**Screening crystals of three elements for a chosen value of elastic constant C44**

This entry records a search among 15 crystals of three elements for an elastic constant C44 of 13.84 GPa, within 2.00 GPa. I run SevenNet-0 in SevenNet for one candidate at a time.

From earlier calculations I already have the mean nearest-neighbour distance for every candidate, listed below.

| candidate | structure | mean nearest-neighbour distance (Å) |
|---|---|---|
| InNiAu2 | I-4m2 | 2.877 |
| BaHfO2 | R3m | 2.180 |
| Al2GaAs3 | P3m1 | 2.479 |
| Tl2PBr | P4/mmm | 3.208 |
| Al6CoPt3 | P3m1 | 2.495 |
| HfVN2 | P-6m2 | 2.155 |
| CsCdCl3 | cubic perovskite | 2.892 |
| GaInO3 | R3c | 1.992 |
| CrFe8W3 | P3m1 | 2.426 |
| TaCoW2 | F-43m | 2.709 |
| Al6Sb5As | P3m1 | 2.635 |
| Lu3PbS4 | Pm-3m | 2.782 |
| V10Si3Sn3 | P-62m | 2.469 |
| Sr4Te3Se | Pm-3m | 3.313 |
| Al2RuMo5 | P-4m2 | 2.542 |

Among crystals of three elements, a larger mean nearest-neighbour distance has mostly gone with a lower elastic constant C44 in earlier results, so I let that guide which candidate to try.

The first candidate is TaCoW2, and its elastic constant C44 comes out as 54.93 GPa. Too high, so I move to a larger mean nearest-neighbour distance and pick Sr4Te3Se (3.313 Å). The result is 14.71 GPa. This is the crystal I was looking for.